Aim: find among 9 crystals of space group P-6m2 that contain carbon one whose density of states near the Fermi level is 0.44 states/eV per atom, within 0.02 states/eV per atom. Candidates are run one by one with WC in GPAW 26.7.0. Before these calculations, all structures were relaxed with r2SCAN. The mean atomic mass is available for all the candidates, as follows.

```
candidate  mean atomic mass (u)
TiAlWC                     67.7
Ba2Cu2CS                   74.3
TiTaWC                    106.2
HfTiWC                    105.6
ZrTaAlC                    77.8
TiTaAlC                    67.0
TaAlMoC                    79.0
TiRuWC                     86.2
HfTaAlC                    99.6
```

The choice is steered by earlier results for crystals of space group P-6m2 that contain carbon, in which mean atomic mass and density of states near the Fermi level mostly rise together, a higher mean atomic mass going with a higher density of states near the Fermi level.

The first candidate is TiTaWC, and its density of states near the Fermi level comes out as 0.80 states/eV per atom. Since that is too high, TaAlMoC is run next for its lower mean atomic mass (79.0 u). It gives 0.44 states/eV per atom. This crystal meets the target of 0.44 states/eV per atom, so no further candidates need checking.